Calculations with HSE03 in VASP are used, one candidate at a time, to find which of 10 films with (110) faces has an electron affinity of 1.07 eV to within 0.08 eV. Structural relaxation had already been done with PBEsol, and the calculations use those structures. For each candidate, the band gap is already known from earlier calculations and is given in the following table.

| candidate | crystal structure | film | band gap (eV) |
|---|---|---|---|
| SnSe(110) | rock salt | 8.4 Å | 0.951 |
| ScAlGaN3(110) | I4mm | 8.6 Å | 2.470 |
| In2AsP(110) | – | 9 Å, P at the surface | 1.423 |
| ZnSiAs2(110) | I-42d | 4.0 Å | 1.640 |
| LiH(110) | rock salt | 12.6 Å | 3.717 |
| YScN2(110) | P4/mmm | 11.7 Å | 0.783 |
| CaS(110) | rock salt | 10.0 Å | 2.766 |
| Pb2TeS(110) | P4/mmm | 12.6 Å | 0.822 |
| ZrHfO4(110) | I4_1/a | 3.6 Å | 4.972 |
| Sn2SeS(110) | – | 8 Å, S at the surface | 1.006 |

As earlier results for films with (110) faces show, those with a larger band gap tend to have a smaller electron affinity, which serves as a guide in choosing candidates.

The first candidate is CaS(110), with an electron affinity of 2.00 eV. Since the value is too high, a crystal with a larger band gap is chosen next. This is LiH(110), with 3.717 eV, and it gives 1.10 eV. With this result inside the tolerance, the search among crystals ends after two runs.